**Searching crystals with the zinc-blende structure for one with a wanted minimum direct gap**

The question was which of 8 crystals with the zinc-blende structure comes to a minimum direct gap of 1.42 eV, within 0.10 eV. I calculated the minimum direct gap one candidate at a time with RPBE in GPAW 26.7.0. For the structures, I took the ones previously relaxed with PBE. The mean atomic mass was known beforehand for all candidates, and I have listed it in the table below.

| candidate | mean atomic mass (u) |
|---|---|
| BeTe | 68.31 |
| SiC | 20.05 |
| AlN | 20.49 |
| AlP | 28.98 |
| ZnS | 48.72 |
| BeS | 20.54 |
| SiGe | 50.36 |
| AlSb | 74.37 |

For crystals with the zinc-blende structure, earlier results show the mean atomic mass and minimum direct gap mostly move in opposite directions: where the mean atomic mass is higher, the minimum direct gap is mostly smaller. That guided the choice. The first candidate was AlN, with a minimum direct gap of 4.05 eV. Being too high, the result pointed to a crystal with a higher mean atomic mass. That was SiGe, at 50.36 u, with a result of 1.48 eV. That makes this crystal the one being looked for, and the search stops here.